This search covers 14 crystals that contain silicon. The goal is a density of 7.083 g/cm³, within 0.200 g/cm³. Each candidate is calculated in turn with r2SCAN in the unnamed plane-wave code.

The mean atomic mass is already known for each candidate. It is listed below.

| candidate | mean atomic mass (u) |
|---|---|
| Si3As4 (P-43m) | 54.8 |
| MgCo2Si (Heusler) | 42.6 |
| ZrSiGeSnO8 (Imm2) | 36.6 |
| SiGe4Sn3 (Fmm2) | 84.3 |
| ZrHf3Si4S4 (I4mm) | 72.3 |
| Si7Ge (Amm2) | 33.7 |
| WSi2 (Fddd) | 80.0 |
| PtSi2 (Pnnm) | 83.8 |
| WSiGe (C2/m) | 94.9 |
| ZrNiSi2Ge2 (C2) | 58.6 |
| ZrHfSi2O8 (I-4) | 37.8 |
| MgCo6Si6 (P6/mmm) | 42.0 |
| Cd2SiO4 (I4/mmm) | 45.3 |
| Ti3MoSi4 (Pmmm) | 44.0 |

The choice of candidate relies on earlier results for crystals that contain silicon. In those results, the density is mostly higher where the mean atomic mass is higher.

Candidate one is WSiGe. Its calculated density is 11.068 g/cm³.

The value is too high. The next crystal, Si3As4, has a lower mean atomic mass of 54.8 u. The result is 4.217 g/cm³.

By a straight line through the last two results, the target lies near a mean atomic mass of 71.6 u. The next candidate is ZrHf3Si4S4, with 72.3 u. It gives 7.160 g/cm³.

The value for ZrHf3Si4S4, 7.160 g/cm³, is within the tolerance. The search is complete.